Which of these 13 crystals of space group Amm2 has a density of 5.22 g/cm³, within 0.20 g/cm³? We calculate the density one candidate at a time with rev-vdW-DF2 in VASP.

The mean atomic mass of each candidate is already known and listed here.

```
candidate   mean atomic mass (u)
Cr3AlCl4O4                  32.4
Cu2ICl                      72.4
Pb2SeS                     131.4
FeCuO4                      30.6
MgPbO2                      65.9
Pb8Se7S                    140.2
Sc3AlB2N6                   22.3
Sn2TeSe                    111.0
SnPbSbF                    116.7
Au2ICl                     139.1
CuAgGe4N6                   45.5
TaSn2SbO6                   63.6
Ag2ICl                      94.5
```

Earlier results for crystals of space group Amm2 show that those with a higher mean atomic mass mostly have a higher density. We use this to choose the next candidate.

We start with Sc3AlB2N6: 3.23 g/cm³.

The result falls short, so we pick Cu2ICl, whose mean atomic mass is higher at 72.4 u. We get 5.81 g/cm³.

Drawing a line through the last two points, the target sits near a mean atomic mass of 60.9 u. TaSn2SbO6 comes closest with 63.6 u and gives 6.39 g/cm³.

The result for TaSn2SbO6 moved away from the target, against the rule of thumb, so mean atomic mass is not all that counts. We continue. Since that is too high, we choose FeCuO4, with a lower mean atomic mass of 30.6 u, and obtain 5.21 g/cm³.

That matches the target 5.22 g/cm³ within the tolerance, so this is the crystal we wanted.